At which pressure does the mean nearest-neighbour distance of MnBrN (P-6m2) reach 2.1064 Å, within 0.0010 Å? Calculations with rVV10 in the unnamed code are used to find it. Only the settings 0, 1, 2, 3 and 4 GPa are available for runs.

The first run, at 0 GPa, gives 2.1291 Å. Because pressure usually brings the atoms closer together, a value that is too high calls for a move toward 2 GPa. That run gives 2.1172 Å. A straight line through the last two runs reaches the target at about 3.8 GPa. The nearest available setting is 4 GPa, which gives 2.1070 Å. This is within the tolerance, and the search ends after three runs.